Search over share of W replaced by Nb for the lattice parameter a of W2SeS3 (single layer)

Goal: find the share of W replaced by Nb at which the lattice parameter a of W2SeS3 (single layer) reaches 3.40 Å, within 0.01 Å. Calculations with PET-OMat-S in UPET 0.3.1. The available settings are 0, 25, 50, 75 and 100 %, and no others can be run.

Starting at 0 %: 3.22 Å. Starting at an end of the range gave a value that was too low. That leaves settings on one side only. The next run uses 50 % and gives 3.28 Å. Moving further in the same direction, to 100 %: 3.40 Å. Close enough to the target of 3.40 Å. Search finished.

The table below lists every run from this entry in order of execution.

```
share replaced (%)  a (Å)
0                    3.22
50                   3.28
100                  3.40
```